**Finding the biaxial strain in the (001) plane that gives CdAu10Sn (C2) the desired in-plane stress**

This section follows a search for the biaxial strain in the (001) plane that brings the in-plane stress of CdAu10Sn (C2) to -0.9 GPa, with a tolerance of 0.2 GPa, based on PBE runs in SIESTA 5.4.2. Runs are available at -1.5, -0.75, +0.75 and +1.5 % and at no other settings, which means the setting in question can only be one of these.

A first calculation at +1.5 % yields 2.0 GPa. It is known that more stretching needs more tensile stress. With the current value too high, this pointed the search toward +0.75 %, and the run there gave 1.0 GPa. A linear estimate from the last two results places the target near -0.67 %. The closest setting available is -0.75 %, where the value is -0.9 GPa. The run at -0.75 %, with -0.9 GPa, meets the target of -0.9 GPa, and the search ends after three runs.